### Which pressure brings Mg2ZnCdO4 (R-3m) to the wanted c-axis lattice thermal conductivity at 300 K

The question was at which pressure the c-axis lattice thermal conductivity at 300 K of Mg2ZnCdO4 (R-3m) reaches 7.5 W/(m K), within 0.2 W/(m K). I answered it with PET-OMat-S calculations in UPET. Only 0, 5, 10 and 15 GPa are available as settings for these runs.

The run at 0 GPa came first, with 4.0 W/(m K).

After the first result came back too low at an end of the range, the search could only go one way. 10 GPa was next in line and returned 6.2 W/(m K).

From a linear estimate through the last two runs, the target should be at about 15.9 GPa. At 15 GPa, the nearest available setting, the result was 7.6 W/(m K).

The target is met at 15 GPa, with 7.6 W/(m K), and the search took three runs.